For MgZnSe2 (R-3m), we look for the biaxial strain in the (0001) plane that brings the mean nearest-neighbour distance to 2.734 Å, allowing a deviation of 0.002 Å, and we do so by running PBE calculations in VASP 6.6.1. We should keep in mind that runs are possible only at -1, 0, +1 and +2 %.

We begin at 0 %, where the calculation yields 2.707 Å.

To correct a value that is too low, we use the fact that stretching a crystal usually moves its atoms apart. It points to +2 % as the next setting, for which we find 2.734 Å.

Since this is within the tolerance of the target, the search ends at this point.